Which pressure gives SiGe2C (Pmm2) a volume per atom of 15.6 Å³, to a tolerance of 0.1 Å³? Runs with PBEsol in VASP settle the question. Only the settings 0, 2.5, 5 and 7.5 GPa may be used for the runs.

At 0 GPa, the starting point, the result is 16.6 Å³. The search has so far produced a value that is too high. Because pressure lowers the volume per atom, it proceeds to 5 GPa, where the result is 15.9 Å³. Linear estimation from the last two runs suggests 7.1 GPa. Taking the nearest available setting, 7.5 GPa, one obtains 15.6 Å³. The result meets the target within the tolerance, and the search stops here, after three runs.